A search over thickness of a film with (010) faces for a chosen band gap of AlInAsP (Pm)

To find the thickness of a film with (010) faces at which AlInAsP (Pm) had a band gap of 0.38 eV, within 0.03 eV, a series of PBEsol calculations was run in GPAW. Only the settings 6.1, 10.2, 14.3 and 18.4 Å were available for the runs.

The search began at 14.3 Å, which gave 0.84 eV. The value was too high. Since one run alone did not show which way to go, a second run followed at 6.1 Å, giving 0.38 eV. The result lay within the tolerance of the target, so the search for 0.38 eV was complete after two runs.